Search over strain along a shortest lattice vector under uniaxial stress for a target electron affinity in W2Se3S (single layer)

Calculations with PBE in GPAW 26.7.0 were used to establish at which strain along a shortest lattice vector under uniaxial stress the electron affinity of W2Se3S (single layer) comes to 3.70 eV, with a tolerance of 0.01 eV. Runs can be carried out at 0, +1, +2 and +3 % and at no other settings.

At +3 %, the first calculation yielded 3.82 eV.

The first run was made at the extreme end of the available settings, and its result was too high. Only settings on one side therefore remain, and +2 % was taken next. It gave 3.76 eV.

From a straight line through the last two points, the target is expected at approximately +1.0 %, so the nearest available setting, +1 %, was used next, giving 3.70 eV.

The target of 3.70 eV is thereby met within the tolerance, and the search was stopped.